The question addressed here is what biaxial strain in the (0001) plane gives AlGa2N3 (P3m1) a band gap of 2.364 eV, within 0.006 eV. It is answered by a sequence of PBEsol calculations in VASP 6.6.1. Calculations are available only at the following settings: -1.5, -0.75, 0, +0.75 and +1.5 %.

A first calculation at 0 % returns 2.341 eV. The value is too low, and one run alone does not indicate how the setting should change. A second calculation at -0.75 % yields 2.365 eV. With this result inside the tolerance, the search is complete after two runs.